We want to find the pressure at which TiSi (Cmmm) has a lattice parameter c of 3.8056 Å, allowing 0.0010 Å either way. Each run is a calculation with PET-OMat-S in UPET 0.3.1. Runs are available at 0, 2.5, 5 and 7.5 GPa and at no other settings.

The first run, at 0 GPa, gives 3.8142 Å. It helps to recall that pressure usually shortens the lattice parameters. With the value too high, this points us toward 5 GPa, which gives 3.7982 Å. A linear estimate from the last two runs points to about 2.7 GPa. The nearest setting available is 2.5 GPa, and there the result is 3.8063 Å. This result is close enough to the target, so the search stops after three runs.